**Minimum direct gap of K2S2ClO4F (Pm) as a function of strain along [100] under uniaxial stress**

The target is a minimum direct gap of 1.74 eV for K2S2ClO4F (Pm), within 0.01 eV. To find the strain along [100] under uniaxial stress that gives it, runs with PBEsol in Quantum ESPRESSO 7.5 were made. At present, runs can be set up at -3, -2, -1 and 0 % only.

The first run, at 0 %, gives 1.83 eV. A value that is too high, from a first run at an extreme setting, leaves settings on one side only. Next in line was -1 %, which gave 1.79 eV. A straight line through the last two runs reaches the target at about -2.2 %. The nearest available setting is -2 %, which gives 1.74 eV. The target of 1.74 eV is met within the tolerance, and no further runs are needed.